Question: at which pressure does the lattice parameter a of Y2MnFeO6 (P-6m2) reach 3.58 Å, within 0.01 Å? Calculations with PET-OMat-S in UPET are used to answer it. The settings at which a run can be performed are 0, 4, 8 and 16 GPa, and no intermediate values are available.

Run 1 is made at 16 GPa. Result: 3.48 Å. With the result too low, the search turns to the side indicated by physics: pressure usually shortens the lattice parameters. Accordingly, 4 GPa is run next and returns 3.56 Å. By a linear estimate through the last two points, the target lies at about 1.0 GPa. The next run uses 0 GPa and yields 3.59 Å. That lies within the tolerance, so no further run is needed. Total: three runs.